## Search for a target longitudinal speed of sound among crystals with the spinel structure

Calculations with PBEsol in VASP 6.6.1, carried out for one candidate at a time, are used to find which of 13 crystals with the spinel structure has a longitudinal speed of sound of 5.3 km/s within 0.2 km/s. Values of volume per atom for the candidates, obtained in earlier calculations, are collected in the table below.

<table>
<tr><th>candidate</th><th>volume per atom (Å³)</th></tr>
<tr><td>MgTi2O4</td><td>10.7</td></tr>
<tr><td>In2NiS4</td><td>19.9</td></tr>
<tr><td>ZnIn2O4</td><td>12.7</td></tr>
<tr><td>Lu2ZnS4</td><td>21.8</td></tr>
<tr><td>MgIn2O4</td><td>12.8</td></tr>
<tr><td>ZnAl2O4</td><td>9.5</td></tr>
<tr><td>Y2ZnS4</td><td>22.9</td></tr>
<tr><td>Hf2SiN4</td><td>11.4</td></tr>
<tr><td>Zn2SnO4</td><td>11.6</td></tr>
<tr><td>Y2MgS4</td><td>24.1</td></tr>
<tr><td>MgAl2O4</td><td>9.5</td></tr>
<tr><td>La2CdS4</td><td>28.0</td></tr>
<tr><td>MnGa2O4</td><td>10.7</td></tr>
</table>

For crystals with the spinel structure, previous results show a lower longitudinal speed of sound in most cases where the volume per atom is larger. This relation directs the search. Calculated first, La2CdS4 has a longitudinal speed of sound of 4.3 km/s. A result below the target calls for a crystal with a smaller volume per atom. The next candidate, Y2MgS4 (24.1 Å³), gives 5.5 km/s. The result matches the target of 5.3 km/s within the tolerance, so this is the crystal that was looked for.